Among 13 crystals that contain lead, the search looks for one with a formation energy of -0.16 eV/atom (within 0.02 eV/atom). Each candidate is calculated separately with PET-OMAD-S in UPET.

The following table collects the mean nearest-neighbour distance of the candidates, as found in earlier calculations.

```
candidate	mean nearest-neighbour distance (Å)
Cd2Pb3Te5 (C2/m)	3.0632
CdPb2H6 (I4/mmm)	2.0912
Si7Pb (R3m)	2.3813
Pb4TeS3 (Pm-3m)	3.0380
Zr4AlPb (P-6m2)	2.8703
Cd2SnPb2Te5 (R3m)	3.0909
CuAg2Pb (Pmn2_1)	2.7785
HgSn2Pb3Te6 (C2/m)	3.1192
Zn2PbSbP (P4mm)	2.6660
ZnPbSeS (P3m1)	2.4880
Pb4CCl4 (I4/mmm)	2.7912
CaAl2SiPb (P3m1)	2.6766
Sn3PbTe4 (Pm-3m)	3.1632
```

Among crystals that contain lead, earlier results suggest that the formation energy mostly falls as the mean nearest-neighbour distance rises. The search uses this to choose the next candidate.

1. Pb4TeS3 is calculated first, with a result of -0.44 eV/atom.
2. The last result is too low, so a crystal with a smaller mean nearest-neighbour distance is next: CaAl2SiPb, whose mean nearest-neighbour distance is 2.6766 Å. It gives -0.16 eV/atom.

This is the crystal that was looked for, found after two runs.